For LaH2 (fluorite), the biaxial strain in the (001) plane is sought at which the product of resistivity and mean free path equals 17.27 ×10⁻¹⁶ Ω m² within 0.01 ×10⁻¹⁶ Ω m². The search uses r2SCAN as implemented in the unnamed code. It should be borne in mind that the workflow permits runs at -1.5, -1, -0.5 and 0 % alone.

The search begins at 0 %, where the value is 17.31 ×10⁻¹⁶ Ω m². Next is −1 %, which gives 17.21 ×10⁻¹⁶ Ω m². It was chosen because the first run, at an extreme of the range, gave a value above the target, so only one side of the range was left to search. Fitting a straight line to the last two results puts the target at roughly −0.40 %. The closest setting that can be used is −0.5 %, and it gives 17.27 ×10⁻¹⁶ Ω m². The result is within tolerance, which concludes the search.